### Biaxial strain in the (001) plane required for a given volume per atom of SiO2 (C222_1)

The aim is to find the biaxial strain in the (001) plane at which SiO2 (C222_1) has a volume per atom of 15.5 Å³, within 0.1 Å³. The volume per atom is calculated with MACE-MPA-0 in MACE. The settings at which a run can be performed are -2, -1, 0, +1 and +2 %, and no intermediate values are available.

The first run, at 0 %, gives 15.8 Å³. -1 % is chosen next because the value so far is too high and stretching a crystal usually gives it more volume. It gives 15.5 Å³. This meets the target of 15.5 Å³ within the tolerance, and the search is complete after two runs.